Here the task is to pick, out of 10 crystals that contain indium, one whose product of resistivity and mean free path is 61.4 ×10⁻¹⁶ Ω m², within 0.7 ×10⁻¹⁶ Ω m². Each candidate is run separately with r2SCAN in VASP. Earlier calculations give the Fermi velocity of every candidate, listed below.

| candidate | mean Fermi velocity (×10⁵ m/s) |
|---|---|
| InCuAg2 (P-6m2) | 11.1 |
| TiIn2Ag (P3m1) | 2.9 |
| InAg2Sn (P4/mmm) | 11.9 |
| InAg2Au (P4/mmm) | 12.4 |
| In2SbN (R3m) | 5.1 |
| In2Co (P4/mmm) | 5.0 |
| GaInSb2 (C222) | 11.2 |
| In2AsN (R3m) | 3.8 |
| In2CuIr (P4/mmm) | 4.6 |
| In2Rh (P4/mmm) | 7.4 |

Earlier results for crystals that contain indium show that those with a higher Fermi velocity mostly have a smaller product of resistivity and mean free path, which helps guide the choice. The first candidate is In2Co, and its product of resistivity and mean free path comes out as 10.9 ×10⁻¹⁶ Ω m². The value falls short, so the choice falls on In2AsN, which has a lower Fermi velocity of 3.8 ×10⁵ m/s. It gives 61.2 ×10⁻¹⁶ Ω m². This crystal matches 61.4 ×10⁻¹⁶ Ω m² within tolerance, which ends the search.